This section looks for the strain along [0001] under uniaxial stress that brings the volume per atom of Zn5CdS6 (R3m) to 20.28 Å³ within 0.01 Å³. Each run is a PBEsol calculation in VASP 6.6.1. Calculations are limited to this set: -1, 0, +1 and +2 %.

The first run, at +1 %, gives 20.19 Å³. It helps to remember that stretching a crystal usually gives it more volume. Our value is too low, so +2 % is the next setting on the right side, and it gives 20.28 Å³. That falls within the tolerance, so the search is finished.